**Screening of crystals that contain selenium for a chosen minimum direct gap**

I searched 8 crystals that contain selenium for a minimum direct gap of 0.69 eV within 0.10 eV. The minimum direct gap of each candidate was computed individually with r2SCAN+SOC in VASP 6.6.1. All structures had first been relaxed using r2SCAN. For all candidates the mean atomic mass is known beforehand, as shown here.

| candidate | mean atomic mass (u) |
|---|---|
| Mg3Hg2Se5 (I-4m2) | 86.90 |
| Be3HgSe2S2 (Pmm2) | 56.21 |
| MgSe (P4_2/mnm) | 51.64 |
| MgSe (NiAs type) | 51.64 |
| BaCu2Se2 (I4/mmm) | 84.47 |
| GaAgSe2 (P-4m2) | 83.88 |
| PbSe (rock salt) | 143.09 |
| Cd2TeSe (P-4m2) | 107.85 |

For crystals that contain selenium, earlier results indicate that the minimum direct gap is mostly smaller where the mean atomic mass is higher. I chose the candidates accordingly.

A first calculation for Mg3Hg2Se5 gave 0.89 eV.

This is too high, so I turned to a crystal with a higher mean atomic mass: Cd2TeSe, whose mean atomic mass is 107.85 u. It gave 0.70 eV.

Its value matches the target of 0.69 eV within the tolerance, so this is the crystal I was looking for.